Among 13 crystals that contain niobium, one with a volume per atom of 24.27 Å³ (tolerance 0.40 Å³) is wanted. Candidates are calculated singly with rev-vdW-DF2 in VASP. The mean atomic mass of each candidate is already known:

```
candidate           mean atomic mass (u)
Nb2W2Te5Se3 (P3m1)                   119
NbFeTe4 (P2/m)                       110
NbPt2Te3Se3 (P3m1)                   123
NbW3SeS7 (P3m1)                       79
Zr2HfNbSe8 (P2/m)                     90
HfNbTe4 (P-6m2)                      130
NbSnTe4 (C2/m)                       120
NbW3S8 (Imm2)                         75
NbWTe4 (P-3m1)                       131
TaNbSi4 (P4/mmm)                      64
NbPtSe4 (P2_1/m)                     101
Nb4Te5Se3 (P3m1)                     104
NbVSe2S2 (P-3m1)                      61
```

For crystals that contain niobium, earlier results link a higher mean atomic mass to a larger volume per atom in most cases. This trend guides which candidate is tried next.

Starting with NbVSe2S2, we obtain a volume per atom of 19.26 Å³. The result is below the target. We move to a higher mean atomic mass and try Zr2HfNbSe8 (90 u), which gives 24.04 Å³. This is the crystal the search was looking for.